## A search among crystals of space group P3m1 for a chosen minimum direct gap

Goal: a minimum direct gap of 1.51 eV, to within 0.05 eV. The candidates are 13 crystals of space group P3m1. PBE calculations in Elk are run for one at a time. The geometry was not relaxed here. That step used PBEsol beforehand.

Each candidate comes with a known mean atomic mass:

\begin{tabular}{lr}
\hline
candidate & mean atomic mass (u) \\
\hline
Ge2SnTe3 & 107.8 \\
YScIn2N4 & 52.4 \\
Mg2TeS & 52.1 \\
SiPbC2 & 64.8 \\
Cd3TeSe2 & 103.8 \\
MgZnTe2 & 86.2 \\
Al4SbAs3 & 56.8 \\
Cd2SeS & 84.0 \\
MgCdTe2 & 98.0 \\
LuAlO3 & 50.0 \\
ScInN2 & 46.9 \\
Pb2TeSe & 155.2 \\
In3AsP2 & 80.2 \\
\hline
\end{tabular}

For crystals of space group P3m1, earlier results help. When the mean atomic mass is higher, the minimum direct gap is mostly smaller. The choice follows this trend.

We start with YScIn2N4. The result is 0.87 eV.

Too low. We move to a lower mean atomic mass and pick ScInN2 (46.9 u). The result is 1.51 eV.

With 1.51 eV, ScInN2 meets the target. In total, two runs were made.